## Hunting for a particular transverse speed of sound among crystals of space group R-3

The task is to find, among 10 crystals of space group R-3, one with a transverse speed of sound of 2.906 km/s, give or take 0.070 km/s. Candidates are calculated one by one with PBEsol in VASP 6.6.1. The mean nearest-neighbour distance of every candidate is known from earlier calculations and is listed here.

| candidate | mean nearest-neighbour distance (Å) |
|---|---|
| Sc2GaInO6 | 2.02 |
| PdPt3As8 | 2.45 |
| CsBrF6 | 2.04 |
| LiTaO3 | 1.96 |
| CaTiO3 | 1.96 |
| MgCdC2O6 | 1.47 |
| MgTiS3 | 2.40 |
| KTaO3 | 2.08 |
| CaMgC2O6 | 1.48 |
| Li2NbVO6 | 1.91 |

Among crystals of space group R-3, a larger mean nearest-neighbour distance has usually gone together with a lower transverse speed of sound. That pattern steers the search.

1. The search opens with MgCdC2O6, and the result is 3.453 km/s.
2. To bring the value down, the next choice has a larger mean nearest-neighbour distance: CaMgC2O6, at 1.48 Å, giving 3.990 km/s.
3. CaMgC2O6 goes the wrong way, which shows that the mean nearest-neighbour distance alone does not decide the outcome. The search continues. To bring the value down, the next choice has a larger mean nearest-neighbour distance: Li2NbVO6, at 1.91 Å, giving 4.904 km/s.
4. The result for Li2NbVO6 moved away from the target, against the rule of thumb, so the mean nearest-neighbour distance is not all that counts. The search goes on. Since the value is above the target, a crystal with a larger mean nearest-neighbour distance comes next. PdPt3As8, whose mean nearest-neighbour distance is 2.45 Å, yields 2.897 km/s.

PdPt3As8, at 2.897 km/s, meets the target, which brings the search to an end after four runs.